## Finding the strain along [11-20] under uniaxial stress that gives Si3Sn (P3m1) the wanted uniaxial stress

This part concerns Si3Sn (P3m1). Using LDA calculations in VASP 6.6.1, I search for the strain along [11-20] under uniaxial stress at which its uniaxial stress is 1.7 GPa, give or take 0.2 GPa. Runs are possible only at -1.6, -0.8, +0.8 and +1.6 %, so the answer has to come from these settings.

I started at +0.8 %, which gives 0.8 GPa. The value so far was too low. Since more stretching needs more tensile stress, I moved to +1.6 %, on the side this points to, and obtained 1.8 GPa. Since this is within the tolerance, no further runs were needed. The runs, interpolated, give about +1.520 % as the setting for exactly 1.7 GPa.